A screen of crystals that contain boron for a given effective electron mass

The aim is to find, among 8 crystals that contain boron, one with an effective electron mass of 0.41 mₑ (tolerance 0.02 mₑ). Candidates are calculated one by one using PBEsol in Quantum ESPRESSO 7.5. Earlier calculations give the following values of minimum direct gap for the candidates:

```
candidate        minimum direct gap (eV)
Al2BN3 (P6_3mc)                    4.519
AlB3PN3 (Cm)                       0.895
Al2GaBN4 (Pmm2)                    2.932
InBSbP (R3m)                       0.651
YScBN3 (Imm2)                      0.785
ScGaB2N4 (Cm)                      2.065
AlB2PN2 (P3m1)                     1.138
Ga3BP4 (R3m)                       0.753
```

Among crystals that contain boron, a larger minimum direct gap has mostly gone with a larger effective electron mass in earlier results. The search used this as a guide.

InBSbP is calculated first and gives 0.32 mₑ. The value is below the target, so AlB2PN2 is chosen for its larger minimum direct gap of 1.138 eV. Its result is 0.40 mₑ. The search ends with this crystal, whose result is within the tolerance.